# The thickness of a film with (110) faces at which Ga2GeTe (I-42d) attains a prescribed surface energy

The aim is to determine the thickness of a film with (110) faces at which the surface energy of Ga2GeTe (I-42d) reaches 0.594 J/m² to within 0.004 J/m². The question is addressed through calculations with PBEsol in GPAW. Runs were possible at 4.2, 8.4, 12.6 and 16.8 Å only, and the discussion below is confined to these settings.

Beginning at 4.2 Å, the first run returns 0.487 J/m².

The value obtained at the extreme setting used first is too low. This leaves only the settings on one side to be examined, beginning with 12.6 Å, for which the calculation gives 0.584 J/m².

Although the change went the right way, it fell short of the target, so the setting is advanced to 16.8 Å. The result there is 0.593 J/m².

The deviation from the target is within the tolerance. The search is accordingly complete after three runs.